Among 15 crystals of space group R3, one is sought whose band gap lies within 0.2 eV of 5.1 eV. Each candidate is calculated in turn with LDA in VASP 6.6.1. The mean nearest-neighbour distance of each candidate is known from earlier calculations and is listed below.

```
candidate   mean nearest-neighbour distance (Å)
ScAl3O6                                    1.87
Mg2TiGeO6                                  1.89
ScFe2BiO6                                  1.97
MgZnGe2O6                                  1.89
MgSnBi2O6                                  2.09
Si5Ge2SnC4                                 2.00
ScAlGa2Se6                                 2.51
Mg2HfGeO6                                  1.94
SnPbBi2O6                                  2.17
AgAu3Sn4                                   2.82
Al2GaInSe6                                 2.52
LiHf2BiO6                                  2.07
NaLiTaVO6                                  1.88
Mg2ZrGeO6                                  1.94
Ru4Si3Ge                                   2.39
```

Among crystals of space group R3, earlier calculations indicate that a larger mean nearest-neighbour distance usually goes with a smaller band gap, and the search is guided accordingly.

The search starts with ScFe2BiO6, which gives 0.0 eV. Below target. Next: NaLiTaVO6, smaller mean nearest-neighbour distance (1.88 Å). Result: 2.2 eV. This is too low, so a crystal with a smaller mean nearest-neighbour distance is taken next: ScAl3O6, with 1.87 Å. It gives 5.1 eV. This is the crystal that was sought, and the search ends.